Candidates: 12 crystals that contain lutetium. The density of each is calculated in turn with WC in SIESTA until one reaches 3.4 g/cm³ within 0.2 g/cm³. The mean atomic mass of each candidate is already known and is listed below.

```
candidate	mean atomic mass (u)
LuScO3 (I4/mcm)	53.6
LuSF (R-3m)	75.3
LuAl2 (cubic Laves)	76.3
LuYN2 (P4/mmm)	73.0
Rb2LiLuCl6 (R-3m)	56.6
LaLuO3 (I4/mcm)	72.4
LuZrHf2 (Pmm2)	155.8
La2LuYO6 (P3m1)	63.8
Li2LuYF8 (I-4)	35.8
Li2Lu (cubic Laves)	62.9
Lu2ScAlO6 (C2/m)	51.8
Li2LuCl5 (I4/m)	45.8
```

The choice of candidate follows a trend seen in earlier results for crystals that contain lutetium. There, a higher mean atomic mass mostly comes with a higher density.

The first candidate is Li2Lu, with a density of 4.8 g/cm³. The last value is too high. Moving to a lower mean atomic mass, the next candidate is Li2LuCl5, with 45.8 u. It gives 3.4 g/cm³. This crystal meets the target of 3.4 g/cm³ within tolerance. The search ends after two runs.